The task is to find which of 10 point defects in crystals that contain sodium has a maximum gap near the Fermi level of 4.944 eV, within 0.200 eV. We calculate the maximum gap near the Fermi level for one candidate at a time with PBE in Quantum ESPRESSO 7.5. For each candidate, the distance to the site's neighbours is known from previous calculations:

<table>
<tr><th>candidate</th><th>crystal structure</th><th>defect</th><th>mean distance to neighbours (Å)</th></tr>
<tr><td>NaLiAl2O4</td><td>Pc</td><td>Zn-doped, cell of 32 atoms</td><td>2.2115</td></tr>
<tr><td>NaBiO3</td><td>R-3</td><td>Mg-doped, cell of 30 atoms</td><td>2.2116</td></tr>
<tr><td>KNaTiF6</td><td>F-43m</td><td>Rb-doped, cell of 36 atoms</td><td>3.0282</td></tr>
<tr><td>NaYZnN2</td><td>I4mm</td><td>Sb-doped, cell of 25 atoms</td><td>2.0426</td></tr>
<tr><td>Na4BrCl3</td><td>Immm</td><td>25% Mg, −0.75% biaxial strain in the (100) plane</td><td>2.9328</td></tr>
<tr><td>Cs2NaInF6</td><td>Fm-3m</td><td>Ca-doped, cell of 40 atoms</td><td>2.3053</td></tr>
<tr><td>NaLiSi2Ge2N6</td><td>Cm</td><td>8.33% C</td><td>1.8750</td></tr>
<tr><td>NaLiTa2O6</td><td>R3</td><td>Pb-doped, cell of 40 atoms</td><td>2.6011</td></tr>
<tr><td>KNaGeF6</td><td>F-43m</td><td>16.7% O</td><td>1.8643</td></tr>
<tr><td>Na5MnO4</td><td>Pmn2_1</td><td>12.5% N</td><td>1.7322</td></tr>
</table>

Earlier results for point defects in crystals that contain sodium show that those with a larger distance to the site's neighbours mostly have a larger maximum gap near the Fermi level. We use this to guide the choice.

Our first candidate, Mg-doped NaBiO3, gives a maximum gap near the Fermi level of 0.711 eV.

To bring the result up, we choose Rb-doped KNaTiF6, whose distance to the site's neighbours of 3.0282 Å is larger. Its result is 4.823 eV.

With this result, the crystal we were after has been found.